Identifying crystals that contain gallium with a target band gap

The aim is to identify, from 13 crystals that contain gallium, a crystal whose band gap equals 0.975 eV with a tolerance of 0.100 eV. Candidates are calculated one after another with r2SCAN in GPAW. The calculations employ structures relaxed in advance with PBEsol. Known values of the mean atomic mass for all candidates are summarised as follows.

\begin{tabular}{lrr}
\hline
candidate & structure & mean atomic mass (u) \\
\hline
GaF3 & ReO3 type & 31.68 \\
Ga3InAsN3 & P3m1 & 55.12 \\
Al5GaPN5 & Cm & 25.47 \\
LuGa3O6 & Cm & 48.01 \\
Y2ScGaN4 & P-42m & 43.56 \\
GaInSb2 & P3m1 & 107.02 \\
AlGaIn2Sb2As2 & Pm & 89.96 \\
BaGa4Sn & P3m1 & 89.16 \\
YGa4InN6 & Cm & 47.22 \\
Al2GaN3 & P-3m1 & 27.62 \\
GaAgTeSe & Pm & 96.04 \\
GaCu2Ag & F-43m & 76.17 \\
Li8Ga2Au4AsP & Pm & 68.05 \\
\hline
\end{tabular}

Earlier results for crystals that contain gallium indicate that those with a higher mean atomic mass mostly have a smaller band gap, and this trend guides the choice of candidates. The first candidate, GaCu2Ag, gives a band gap of 0.000 eV. With the value too low, a lower mean atomic mass is sought, and Li8Ga2Au4AsP (68.05 u) is selected. It returns 0.000 eV. The result is below the target, so Ga3InAsN3, with a lower mean atomic mass of 55.12 u, is calculated next and gives 0.000 eV. As this falls short of the target, a crystal with a lower mean atomic mass is chosen next: Y2ScGaN4, with 43.56 u, which gives 0.948 eV. The result agrees with 0.975 eV within the tolerance, so this crystal is the one sought.